We looked for the biaxial strain in the (110) plane at which the maximum zone-centre phonon frequency without LO shift of CaC2 (I4/mmm) comes to 1887 cm⁻¹, give or take 2 cm⁻¹. All runs were done with PBEsol in VASP. Keep in mind that results exist only at -3.6, -2.4, -1.2 and 0 %.

The first run, at −3.6 %, gives 1902 cm⁻¹. An extreme setting was tried first. The value there is too high. Only one direction is left open. Setting −2.4 % is run next. It yields 1887 cm⁻¹. This is close enough to the target of 1887 cm⁻¹, and the search ends after two runs.